The electron affinity of sheets that contain oxygen compared with a target value

The task is to find, among 10 sheets that contain oxygen, one with an electron affinity of 4.8 eV, to within 0.1 eV. Each candidate is calculated separately with r2SCAN+rVV10 in VASP 6.6.1. Before these calculations, the structures had been relaxed with another method, rev-vdW-DF2. The following table collects the band gap of the candidates from earlier calculations.

| candidate | form | band gap (eV) |
|---|---|---|
| HfSnO3 | 2 layers | 2.8 |
| GePbO2 | 2 layers | 2.3 |
| Tl2O | 2 layers | 1.1 |
| SnPbO2 | 2 layers | 1.6 |
| CrClO | 2 layers | 1.5 |
| VClO | 2 layers | 0.2 |
| PbO | 5 layers | 1.7 |
| NiPtO4 | 2 layers | 0.6 |
| CrBrO | 2 layers | 1.2 |
| SnO | 3 layers | 0.8 |

Earlier data on sheets that contain oxygen show a tendency that helps here. Those with a larger band gap mostly have a smaller electron affinity, and the next candidate is chosen accordingly.

First calculated is NiPtO4, and the result is 7.1 eV.

Because this is too high, we try PbO, which has a larger band gap (1.7 eV), and obtain 2.6 eV.

The last two points, on a straight line, reach the target at a band gap near 1.2 eV. The nearest candidate still untried is CrBrO (1.2 eV), which gives 4.8 eV.

The search ends with this crystal, after three runs.